Search for a target maximum zone-centre phonon frequency without LO shift among crystals that contain indium

Among 11 crystals that contain indium, I want the one whose maximum zone-centre phonon frequency without LO shift comes to 608.7 cm⁻¹ within 20.0 cm⁻¹. The maximum zone-centre phonon frequency without LO shift is calculated with MACE-MPA-0 in MACE 0.3.16, candidate by candidate. Earlier calculations give the following volume per atom for the candidates:

| candidate | structure | volume per atom (Å³) |
|---|---|---|
| Mg3InB | Pm-3m | 19.418 |
| AlGa2InO6 | P-3m1 | 11.024 |
| GaIn3N4 | P3m1 | 15.066 |
| Sc3InO | Pm-3m | 17.956 |
| Mn2In8CuAg | P422 | 21.499 |
| In4SbAsP2 | P-4m2 | 29.559 |
| In2BN3 | P3m1 | 12.538 |
| Cs2InAuBr6 | I4/mmm | 38.828 |
| Y2AlInN4 | P-4m2 | 15.021 |
| In2Ru | Fddd | 18.646 |
| AlIn2AuSb4 | P-4m2 | 32.856 |

Among crystals that contain indium, a larger volume per atom has mostly gone with a lower maximum zone-centre phonon frequency without LO shift in earlier results, so I let the volume per atom guide my choice.

Run 1 is AlGa2InO6, giving 654.4 cm⁻¹. Too high. I switch to a larger volume per atom, choosing Y2AlInN4 at 15.021 Å³: 673.3 cm⁻¹. For Y2AlInN4 the value went the wrong way despite its volume per atom, so the rule of thumb does not hold every time. The search continues. Since the value is too high, I pick Sc3InO, whose volume per atom is larger at 17.956 Å³. Result: 361.5 cm⁻¹. The linear estimate from the last two results is a volume per atom of roughly 15.629 Å³. The closest remaining candidate is GaIn3N4, at 15.066 Å³. Result: 617.3 cm⁻¹. This is the crystal I was looking for, and the search ends after four runs.